### Setting the pressure of BN (wurtzite) by uniaxial strain along z

This memo records a search for the uniaxial strain along z at which BN (wurtzite) has a pressure of 12.4 GPa, within 0.6 GPa, using LDA in the unnamed code. Only the settings -3, -2.4, -1.8, -1.2 and -0.6 % can be run.

The first run, at -3 %, gives 13.6 GPa. Value so far: too high. Known behaviour: stretching a crystal lowers the pressure in it. Next setting: -2.4 %, result 10.6 GPa. The results for the adjacent settings -3 % and -2.4 % enclose 12.4 GPa, yet each lies outside the tolerance. The closest result belongs to -3 % and amounts to 13.6 GPa. Joining the two results by a straight line gives an estimate of about -2.76 % for the target.